### Finding the strain along [100] under uniaxial stress that gives Sc3InN4 (P4/mmm) a target transverse strain

We look for the strain along [100] under uniaxial stress at which Sc3InN4 (P4/mmm) has a transverse strain of 0.24 %, within 0.04 %, and run PBEsol calculations in VASP to find it. For this question, the data set offers runs at -2, -1, +1 and +2 % and nowhere else.

At -2 %, the first calculation yields 0.43 %. The current value is too high, and a crystal that is stretched in one direction usually shrinks across it. The search therefore continues with +1 %, where it finds -0.21 %. Drawing a straight line through the last two results, we expect the target at about -1.1 %. The run at -1 %, the nearest option, yields 0.21 %. The result is close enough to the target, and no further run is needed.